### Selecting from crystals that contain aluminium by formation energy

Which of 14 crystals that contain aluminium has a formation energy of -0.801 eV/atom, within 0.040 eV/atom? We calculate the formation energy for one candidate at a time, with PET-MAD-S 1.6 in UPET 0.3.1.

Earlier calculations give the volume per atom of each candidate. The table lists them.

```
candidate	volume per atom (Å³)
AlGa7Sb3As5 (Pm)	25.0
Al3GaP4 (Cm)	20.5
Ti4AlInN2 (P-6m2)	13.8
GaAl3N4 (Pm)	10.7
AlIn6 (C2/m)	24.8
Al3Ga2SbAs4 (R3m)	24.0
Zn2AlAgSe4 (I-42m)	23.6
LiAlPBr (P6_3mc)	24.7
ZnAl2P2I2 (P1)	27.5
BaAlPb (P-6m2)	33.8
Al3In2BN6 (Cm)	11.2
Al2GaBAs4 (P-42m)	20.3
Al4In4Sb3AsP4 (R3m)	26.6
LuAlIn2 (P4/mmm)	21.6
```

Among crystals that contain aluminium, a larger volume per atom mostly goes with a higher formation energy, as earlier results show. This guides our next pick.

1. We start with ZnAl2P2I2. The result is -0.464 eV/atom.
2. Above the target. Next comes Al3GaP4, with a smaller volume per atom of 20.5 Å³. It gives -0.683 eV/atom.
3. Too high. Al2GaBAs4 has a smaller volume per atom, 20.3 Å³. Its result is -0.311 eV/atom.
4. Here the guide does not hold. Al2GaBAs4 moves away from the target, so the volume per atom is not the whole story. We go on. We need a lower value, so we move to a smaller volume per atom. Al3In2BN6 has 11.2 Å³ and gives -0.786 eV/atom.

That matches the target of -0.801 eV/atom, and we stop here after four runs.